The question here is which of 11 crystals that contain cadmium has a band gap of 2.2 eV, within 0.1 eV. We calculate the band gap one candidate at a time, with evGW@r2SCAN in VASP 6.6.1. We started from structures that had been relaxed with HSE06. The table below lists the mean atomic mass of each candidate, which is already known.

```
candidate           mean atomic mass (u)
Cd2Ge2AsP3 (C2)                     67.2
Cd4TeSeS2 (Cm)                      90.0
Cd2Ag4GeSnS8 (Pm)                   69.0
AlCdAgTe3 (Cm)                     105.0
Cd2Sn2AsP3 (C2)                     78.8
CdAg2GeS4 (Pmn2_1)                  66.1
Cd2Si2AsP3 (C2)                     56.1
CdAg2SnS4 (Pmn2_1)                  71.9
Sr3CdO4 (Pm-3m)                     54.9
Cd2SnO4 (Pbam)                      58.2
HfCd4SiO8 (P2/m)                    56.0
```

Among crystals that contain cadmium, a higher mean atomic mass has mostly gone with a smaller band gap in earlier results, and the search uses this to choose candidates. Our first calculation is for CdAg2SnS4, with a result of 1.3 eV. Since we fell short, the next choice is Sr3CdO4, with a lower mean atomic mass of 54.9 u. Its result is 2.2 eV. Since the value is within the tolerance, this is the crystal the search was meant to find.